ZrTi3O8 (Cm): biaxial strain in the (010) plane needed for a given volume per atom

ZrTi3O8 (Cm), volume per atom. Want 12.565 Å³, within 0.040 Å³. Will scan biaxial strain in the (010) plane. SevenNet-0+D3(BJ) calculations in SevenNet 0.13.0. Settings are limited to -3, -1.5, 0, +1.5 and +3 %. Other values cannot be run.

Initial setting 0 %. Got 12.355 Å³. Value too low at this point. Stretching a crystal usually gives it more volume, so we try +3 % next. The run gives 12.759 Å³. A line through the last two points hits the target near +1.6 %. Closest option is +1.5 %. Got 12.562 Å³. That is within the tolerance. We stop here.